For ScN (rock salt), at which biaxial strain in the (001) plane does the density come to 4.16 g/cm³ within 0.01 g/cm³? This is settled by SCAN calculations in VASP. Only 0, +0.8, +1.6 and +2.4 % are on offer as run settings.

Starting at 0 %, the result is 4.32 g/cm³. +0.8 % was chosen next because stretching a crystal usually lowers its density and the last value was too high. It comes out at 4.26 g/cm³. By a linear estimate the target sits at about +2.13 %, so the next run is at the nearest available setting, +2.4 %. Result: 4.16 g/cm³. Inside the tolerance, so no further runs are needed. Three runs in all.